Using r2SCAN+rVV10 in the unnamed code, candidates from 8 crystals of space group P4mm that contain ruthenium are calculated in turn to find a density of states near the Fermi level of 0.24 states/eV per atom, within 0.02 states/eV per atom. Known volume per atom of the candidates, taken from earlier calculations:

| candidate | volume per atom (Å³) |
|---|---|
| TiTaNbRu3 | 15.2 |
| HfTaNbRu3 | 16.0 |
| ZrTaNbRu3 | 16.2 |
| TaNbRu3W | 15.4 |
| Al3NiIrRu | 12.7 |
| Al3NiPtRu | 13.0 |
| Al3NiRhRu | 12.7 |
| ZnPdRuPb | 16.1 |

Earlier results for crystals of space group P4mm that contain ruthenium show that those with a larger volume per atom mostly have a higher density of states near the Fermi level. This guides the choice.

A first calculation for HfTaNbRu3 gives 0.77 states/eV per atom.

The value lies above the target. A smaller volume per atom is called for, and Al3NiIrRu, at 12.7 Å³, gives 0.25 states/eV per atom.

The search ends here, with this crystal as the answer.